Tuning the lattice parameter c of Cu2Ag3AuSn2 (Amm2) by pressure

This section determines the pressure for which the lattice parameter c of Cu2Ag3AuSn2 (Amm2) is 9.7501 Å within 0.0200 Å. All runs use PBE in SIESTA 5.4.2. Runs are available at 0, 5, 10, 15 and 20 GPa and at no intermediate or further settings.

A first run at 0 GPa results in 10.1156 Å. So far the result is too high. From physics, pressure usually shortens the lattice parameters. Accordingly, 10 GPa was run next, and it gave 9.8562 Å. Drawing a straight line through the last two points puts the target near 14.1 GPa. The run at 15 GPa, the nearest available setting, gives 9.7561 Å. Since this is close enough to 9.7501 Å, the search is complete.